## Selection of germanium-doped crystals by maximum gap near the Fermi level

Among 12 germanium-doped crystals, one with a maximum gap near the Fermi level of 0.63 eV, within 0.10 eV, was sought. Each candidate was calculated in turn with PBEsol in the unnamed plane-wave code. Before the search, the distance to the site's neighbours of each candidate was already known from earlier calculations:

```
candidate   crystal structure                      defect  mean distance to neighbours (Å)
Hf2SiSnO8               I-4m2  Ge-doped, cell of 48 atoms                             1.76
Ga5As4P                    Cm  Ge-doped, cell of 50 atoms                             2.40
ZnAg2SnS4               I-42m  Ge-doped, cell of 32 atoms                             2.26
CdSiP2                  I-42d  Ge-doped, cell of 40 atoms                             2.56
Pb3O4                    Pbam  Ge-doped, cell of 28 atoms                             2.43
NaNO3                    R-3c  Ge-doped, cell of 30 atoms                             1.70
BeS               zinc blende  Ge-doped, cell of 54 atoms                             2.26
Cs2AlAgCl6              Fm-3m  Ge-doped, cell of 40 atoms                             2.50
VGaC2                      Cm  Ge-doped, cell of 40 atoms                             1.98
AlIn5As2P4                 Cm  Ge-doped, cell of 36 atoms                             2.55
ZnGaNO                 Pca2_1  Ge-doped, cell of 32 atoms                             1.87
Al3InN4                  P3m1  Ge-doped, cell of 32 atoms                             1.91
```

In earlier results for germanium-doped crystals, those with a larger distance to the site's neighbours mostly had a smaller maximum gap near the Fermi level, and this trend guided the search.

Ge-doped Hf2SiSnO8 was taken as the first candidate. Its maximum gap near the Fermi level was 3.35 eV.

This was too high, so a crystal with a larger distance to the site's neighbours came next: Ge-doped CdSiP2, with a distance to the site's neighbours of 2.56 Å. It gave 0.67 eV.

The search ended here, since this crystal was the one being looked for.